The target was a lattice parameter c of 6.32 Å, within 0.05 Å, for Si3Sn (P3), to be reached by choosing the share of Sn replaced by C. The calculations were done with PBE in Quantum ESPRESSO. No runs were possible at settings other than 0, 33.3, 66.7 and 100 %.

A first run was made at 100 %, giving 5.75 Å.

The value from the first run, made at the edge of the available settings, was too low. This left settings on one side only. 33.3 % came next and gave 6.32 Å.

Since this lay within the tolerance, the search was complete.